For AlAs (zinc blende), the task is to tune the pressure until the volume per atom is 20.55 Å³ to within 0.09 Å³. The calculations were done with GFN1-xTB in tblite. The calculations can only be done at 0, 2, 4 and 8 GPa. Any answer has to come from that set.

First run: 0 GPa, giving 21.69 Å³.

As the value is too high and pressure lowers the volume per atom, the search shifts to 2 GPa. That run gave 21.11 Å³.

A straight-line fit to the last two runs points to about 3.9 GPa. The nearest setting is 4 GPa, with a result of 20.61 Å³.

This one is inside the tolerance, which ends the search.